This search looks for the pressure that brings the lattice parameter a of Ti8CN3 (P2/m) to 4.969 Å within 0.005 Å, using UPET with PET-OMat-S. Calculations are possible at 0, 3, 6, 9 and 12 GPa, and at no other settings.

Our first setting is 0 GPa, which gives 4.994 Å. We know that pressure usually shortens the lattice parameters. With the current value too high, the workflow steps to 6 GPa and obtains 4.944 Å.

Drawing a straight line through the last two points puts the target near 3.0 GPa. We run at 3 GPa, the closest setting we can use, and get 4.969 Å. Since the value is within the tolerance, the workflow stops at this point.